The target is a volume per atom of 13.60 Å³ for Ba2TiTaO6 (P4/mmm), with a tolerance of 0.02 Å³. The setting varied is biaxial strain in the (001) plane, and each point is calculated with MACE-MPA-0 in MACE. No settings other than -2.25, -1.5, -0.75 and 0 % can be run.

Starting from 0 % gives 13.81 Å³.

Because stretching a crystal usually gives it more volume, a value that is too high points to −1.5 % as the next setting. That run gives 13.60 Å³.

With the result this close to 13.60 Å³, within the tolerance, no further runs are needed. The search took two runs.